Which of 8 crystals of the NiAs type had a density of states near the Fermi level of 0.35 states/eV per atom, within 0.02 states/eV per atom? To find out, we calculated the density of states near the Fermi level of one candidate at a time, using rSCAN in VASP. The structures used here came from an earlier relaxation with r2SCAN. The table below lists the mean atomic mass of each candidate, which was already known before the search.

```
candidate,mean atomic mass (u)
CoRu,80.0
MnP,43.0
MnBi,132.0
CoCu,61.2
MnSb,88.3
MoN,55.0
CoNi,58.8
MnAs,64.9
```

Our choice was guided by earlier results for crystals of the NiAs type. In those, a higher mean atomic mass had mostly come with a lower density of states near the Fermi level.

As the first candidate we took MnAs. The result was 0.41 states/eV per atom. This was too high, so next we chose a crystal with a higher mean atomic mass: CoRu, whose mean atomic mass is 80.0 u. It gave 1.20 states/eV per atom. Against the rule of thumb, CoRu took us further from the target. This showed that the mean atomic mass alone did not decide the result, and the search went on. We were above the target. Following the rule of thumb, we tried MnBi, whose mean atomic mass of 132.0 u is higher. The result was 0.36 states/eV per atom. The value lay within the tolerance, so this crystal was the one, and the search was complete after three runs.